**Matching a wanted minimum direct gap among crystals that contain tungsten**

There are 16 crystals that contain tungsten to choose from. We want one with a minimum direct gap of 1.51 eV, give or take 0.02 eV. Each candidate is calculated in turn with PBE+D3(BJ) in VASP. The volume per atom of every candidate is already known from earlier calculations. Here they are.

| candidate | volume per atom (Å³) |
|---|---|
| WMo3Se2S6 (Cm) | 17.928 |
| W3MoTe2Se6 (P3m1) | 20.887 |
| WMo3Se2S6 (Pm) | 17.948 |
| WSeS (R3m) | 18.507 |
| W2TeSe3 (P-3m1) | 20.903 |
| WTeSe (P-6m2) | 21.964 |
| WTeS (C2/m) | 21.053 |
| WMoSe4 (P-6m2) | 19.804 |
| Cu2WSe2S2 (Fmm2) | 21.607 |
| WMo3Se8 (Imm2) | 19.772 |
| W2SeS3 (Pmc2_1) | 18.047 |
| W3MoS8 (P-6m2) | 17.375 |
| WMo3Se4S4 (Pm) | 18.594 |
| W4Se7S (P3m1) | 19.544 |
| WTeS (P6_3mc) | 20.405 |
| W3MoS8 (Imm2) | 17.378 |

For crystals that contain tungsten, earlier results point one way. When the volume per atom is larger, the minimum direct gap is mostly smaller. That helps decide which candidate to try.

First up is WTeSe, with a minimum direct gap of 0.73 eV.

Too low. W3MoS8 (P-6m2) has a smaller volume per atom, namely 17.375 Å³, so it comes next. It gives 1.50 eV.

This crystal is the one that was sought, and the search stops.